We want to find the strain along [100] under uniaxial stress at which SrCaNi4As4 (C2/m) has a volume per atom of 16.578 Å³, to within 0.010 Å³. The calculations use PBEsol in VASP 6.6.1. In this set of calculations, runs are possible at 0, +1, +2 and +3 % and nowhere in between.

The first run, at +1 %, gives 16.672 Å³.

The current value is too high. From physics, stretching a crystal usually gives it more volume, so the search moves on to 0 %. The result is 16.584 Å³.

This lands close enough to 16.578 Å³, and we stop.